Crystals of space group F-43m selected by their maximum atomic spin moment

One by one, 15 crystals of space group F-43m are calculated with PBE+U in VASP, with the goal of finding a maximum atomic spin moment of 4.5 μB within 0.2 μB. The volume per atom of every candidate is already known from earlier calculations and is collected below.

| candidate | volume per atom (Å³) |
|---|---|
| CdFeNi4O8 | 11.0 |
| AlGaFe4O8 | 10.6 |
| CrNi4GeO8 | 10.3 |
| Gd4InIr | 27.8 |
| Mn4CoHgO8 | 12.1 |
| MnCu4F7 | 15.8 |
| MnNi5O8 | 10.3 |
| Mn5HgO8 | 12.3 |
| Eu4InCo | 32.2 |
| ZnCr4CoO8 | 10.9 |
| Mn4ZnFeO8 | 11.4 |
| Al4CdCuO8 | 10.3 |
| Cr6BiSbO12 | 12.3 |
| Gd4CdCoS8 | 25.3 |
| Co5HgO8 | 10.4 |

For crystals of space group F-43m, earlier results indicate that the maximum atomic spin moment is mostly larger where the volume per atom is larger. This relation helps in choosing which candidate to try.

1. Starting with MnNi5O8, we obtain a maximum atomic spin moment of 3.9 μB.
2. As the value is too low, the next candidate should have a larger volume per atom. For Cr6BiSbO12, with 12.3 Å³, the calculation gives 3.3 μB.
3. The result for Cr6BiSbO12 moved away from the target, against the rule of thumb, so the volume per atom is evidently not all that matters. The search continues. Being below the target, this result leads us to MnCu4F7, which has a larger volume per atom of 15.8 Å³. The calculation returns 4.6 μB.

The search thus ends with this crystal, which matches the target of 4.5 μB within the tolerance. In total it took three runs.